Which of these 12 films that contain indium has a minimum direct gap of 1.67 eV, within 0.05 eV? The minimum direct gap is calculated for one candidate at a time with LDA in the unnamed code.

We have the mean nearest-neighbour distance for all candidates from earlier calculations. They are listed here.

```
candidate,crystal structure,film,mean nearest-neighbour distance (Å)
InP(10-10),wurtzite,3.6 Å,2.4610
In2SiS(11-20),R3m,8.5 Å,2.5325
In3Sb2As(110),–,"14 Å, As at the surface",2.7103
Al2GaInN4(100),I-4,4.5 Å,1.7903
InGaZnO4(11-20),R3m,8.2 Å,1.9211
In4Se3(110),Pnnm,9.3 Å,2.6982
GaInSbAs(11-20),R3m,4.3 Å,2.4947
ScInCdO4(11-20),R3m,6.8 Å,2.0484
InSb(110),zinc blende,18.2 Å,2.7842
InCuPI(11-20),R3m,6.2 Å,2.3524
AlInP2(11-20),R3m,8.0 Å,2.3860
YSc2In2N5(010),Imm2,6.9 Å,2.2399
```

Among films that contain indium, a larger mean nearest-neighbour distance has mostly gone with a smaller minimum direct gap in earlier results. That guides the choice here.

1. The first candidate is InSb(110). Its minimum direct gap comes out at 0.35 eV.
2. The result is too low. We move to ScInCdO4(11-20), whose mean nearest-neighbour distance is smaller at 2.0484 Å, and get 1.68 eV.

That matches 1.67 eV within the tolerance, so this is our crystal.